### Screening crystals of space group I4/m for a target minimum direct gap

Problem: which of 8 crystals of space group I4/m has a minimum direct gap of 4.690 eV, within 0.080 eV? The minimum direct gap is calculated for one candidate at a time with r2SCAN in VASP 6.6.1. Before these calculations, all structures were relaxed with a different method, LDA.

The mean atomic mass of each candidate is already known and listed below.

```
candidate,mean atomic mass (u)
Sr2ZrSnS2O4,51.33
TaPb2BiO6,90.03
Ca2TaBiO6,56.61
Li2LuCl5,45.76
Sr2TaBiO6,66.12
Ca2TaAlO6,38.41
Ba2TaBiO6,76.06
Sr2ZrHfS2O4,57.31
```

Here we rely on earlier results for crystals of space group I4/m, in which a higher mean atomic mass mostly goes together with a smaller minimum direct gap.

For TaPb2BiO6, the first candidate, the result is 2.154 eV. To bring the value up, the next candidate has a lower mean atomic mass: Sr2ZrSnS2O4 (51.33 u). It returns 3.542 eV. Too low, then. Next is Ca2TaAlO6, whose mean atomic mass of 38.41 u is lower, and it yields 4.654 eV. This is the crystal we were looking for, so the search ends.